Searching crystals of space group P-3m1 for a target formation energy

Which of 13 crystals of space group P-3m1 has a formation energy of −0.609 eV/atom, to within 0.060 eV/atom? The formation energy is calculated for one candidate at a time, with PBE+D3(BJ) in VASP 6.6.1.

From previous calculations we already know the mean nearest-neighbour distance of each candidate. These values are collected in the following table.

| candidate | mean nearest-neighbour distance (Å) |
|---|---|
| TaSn2Se2S4 | 2.58 |
| Ga2SeS | 2.41 |
| HfPtSe2S2 | 2.53 |
| ZrHf2NbS8 | 2.52 |
| Sb3TeSe2 | 2.89 |
| Sn2TeSe2S | 2.78 |
| Ti5Se8S2 | 2.50 |
| Ti3AgSe6 | 2.58 |
| PtSnS4 | 2.48 |
| CoAg2GeO4 | 2.01 |
| Re2TeSe3 | 2.56 |
| Al2GePbO6 | 1.91 |
| Hf2TiS6 | 2.50 |

Previous work on crystals of space group P-3m1 shows that a larger mean nearest-neighbour distance mostly comes with a higher formation energy, which gives us a sensible order in which to try the candidates. The search begins with Ti5Se8S2, for which the result is −1.180 eV/atom. Since the value is too low, we try Sn2TeSe2S, whose mean nearest-neighbour distance is larger at 2.78 Å. The result is −0.171 eV/atom. The result is above the target, so we move to a crystal with a smaller mean nearest-neighbour distance. We choose TaSn2Se2S4 (2.58 Å), which gives −0.607 eV/atom. As this falls within the tolerance, the search ends with this crystal, after three runs in total.